Which of 11 crystals of space group P-1 has a longitudinal speed of sound of 3.69 km/s, within 0.20 km/s? We answer this by calculating candidates one by one with MACE-MPA-0 in MACE.

Earlier calculations provide the volume per atom of each candidate, and we list these values here.

```
candidate    volume per atom (Å³)
ZrSi2GeO8                   9.577
Fe2SbAsS2                  15.464
HfSi2GeO8                   9.443
Ba3Sn2B6O16                12.983
ZrHfCoP                    16.284
Sc8GaInN10                 11.436
ZrTa8Nb                    18.707
HfSi2SnO8                  10.105
ZrGe2SnO8                  10.401
TiSi2GeO8                   9.031
In2AsO5                    13.920
```

The choice is guided by a trend seen in earlier results for crystals of space group P-1: a larger volume per atom mostly comes with a lower longitudinal speed of sound.

The search opens with ZrGe2SnO8, whose longitudinal speed of sound is 7.49 km/s. Being above the target, this points to a larger volume per atom, so we try ZrHfCoP at 16.284 Å³. It yields 4.98 km/s. This is too high, so we turn to a crystal with a larger volume per atom: ZrTa8Nb, with 18.707 Å³. It gives 3.71 km/s. The result agrees with 3.69 km/s within the tolerance, so this is the crystal that was sought.